Searching crystals of space group C2 that contain phosphorus for a chosen effective hole mass

The task is to find which of 10 crystals of space group C2 that contain phosphorus has an effective hole mass of 0.250 mₑ, within 0.005 mₑ. The effective hole mass is calculated for one candidate at a time with r2SCAN in VASP. Earlier calculations have already provided the band gap of these candidates. They are listed here.

| candidate | band gap (eV) |
|---|---|
| AlGa2In2P5 | 1.7 |
| AlIn3Sb2P2 | 0.4 |
| Mg2Ge2Sb3P | 0.9 |
| Ga5As2P3 | 1.7 |
| In7As2P5 | 0.8 |
| Zn2Ge2As3P | 0.9 |
| AlGa3In6P10 | 1.4 |
| Zn4SiSn3P8 | 1.5 |
| Cd2Sn2AsP3 | 0.6 |
| Al4GaSb2AsP2 | 1.1 |

Among crystals of space group C2 that contain phosphorus, a larger band gap has mostly gone with a larger effective hole mass in earlier results, and the search uses this to choose the next candidate.

We start with In7As2P5, which gives 0.129 mₑ. That is too low, so the next candidate has a larger band gap: AlGa2In2P5, with 1.7 eV. It gives 0.247 mₑ. This crystal therefore meets the target of 0.250 mₑ, and the search is complete after two runs.